## A search among crystals that contain tungsten for a prescribed mean nearest-neighbour distance

Calculations with r2SCAN in the unnamed plane-wave code are used to identify which of 13 crystals that contain tungsten has a mean nearest-neighbour distance of 2.7131 Å, within 0.0300 Å. The candidates are treated one at a time. The following table gives the mean atomic mass of every candidate, which is known in advance.

```
candidate  structure  mean atomic mass (u)
TaWC2           Imm2                  97.2
VW2N3            R32                  76.8
Al5W             R32                  53.1
WMo3N4          C2/m                  66.0
TaWGe           I4mm                 145.8
TiW7           P-4m2                 166.8
WMoS6         P4/mmm                  59.0
W5Mo4          P-3m1                 144.8
WMo3O12           P4                  41.5
TiCuRuW         P4mm                  99.1
AlIrWMo         Pmmm                 124.7
NbWMo           P3m1                 124.2
WMo2O9         P-3m1                  43.3
```

Among crystals that contain tungsten, a higher mean atomic mass has mostly gone with a larger mean nearest-neighbour distance in earlier results, and the search makes use of this.

The first crystal calculated is WMo2O9, with the result 1.8951 Å.

As the value falls short of the target, the next candidate is chosen with a higher mean atomic mass. This is TaWGe (145.8 u), which yields 2.7576 Å.

A straight line through the last two results puts the target at a mean atomic mass of about 140.5 u. W5Mo4 comes nearest among those left, at 144.8 u. It gives 2.7295 Å.

This identifies the crystal sought, after three runs.